This brief looks among 10 crystals that contain lanthanum for one with a median optical transition energy of 9.580 eV, with a tolerance of 0.200 eV. Runs use PBEsol in VASP, one candidate at a time. For each candidate, the band gap is already known from earlier calculations:

| candidate | structure | band gap (eV) |
|---|---|---|
| La2AlGaO6 | R-3 | 4.30 |
| LaLuO3 | Pnma | 4.16 |
| LaYAl2O6 | P-3m1 | 3.45 |
| LaSeO | Cmce | 0.42 |
| LaSO | Cmce | 1.37 |
| La2ScAlO6 | R-3 | 4.39 |
| LaLuAl2O6 | P-3m1 | 3.23 |
| LaTaSn2O6 | Fm-3m | 1.18 |
| LaGaO3 | cubic perovskite | 3.32 |
| LaAlO3 | R-3c | 3.95 |

Guide for the choice: in earlier results for crystals that contain lanthanum, crystals with a larger band gap have mostly had a higher median optical transition energy. The first candidate is LaSO, and its median optical transition energy comes out as 6.479 eV. That is too low, so I turn to a crystal with a larger band gap: LaYAl2O6, at 3.45 eV. It gives 9.578 eV. This crystal meets the target, which ends the search after two runs.